# Finding a crystal with a chosen refractive index among crystals that contain barium

Among 12 crystals that contain barium, we search for one with a refractive index of 1.747 within 0.030, calculating each candidate separately with PBEsol in Quantum ESPRESSO 7.5. The table below lists the band gap of every candidate, taken from earlier calculations.

```
candidate           band gap (eV)
BaSrHfTiO6 (F-43m)            2.5
Ba2YTaO6 (Fm-3m)              3.4
BaAgTeF (P4/nmm)              1.5
BaHgO2 (R-3m)                 2.5
Ba2LaTaO6 (Pmm2)              2.9
BaF2 (fluorite)               6.8
Ba2TiSnO6 (Amm2)              2.2
BaCaZrHfO6 (F-43m)            3.4
Ba3SrCl8 (Pm-3m)              5.0
BaTe (rock salt)              1.4
BaI2 (Pnma)                   3.1
BaCO3 (Pnma)                  4.4
```

Earlier results for crystals that contain barium show that those with a larger band gap mostly have a lower refractive index. This was used to guide the choice of the next candidate. BaHgO2 is calculated first, with a result of 1.915. Too high, so a crystal with a larger band gap is tried: Ba2YTaO6, at 3.4 eV, which gives 2.164. The result for Ba2YTaO6 moved away from the target, against the rule of thumb, so the band gap is not all that counts. The search continues. Since the value is too high, the next candidate is Ba3SrCl8, with a larger band gap of 5.0 eV. Its result is 1.744. This crystal is therefore the one the search was looking for.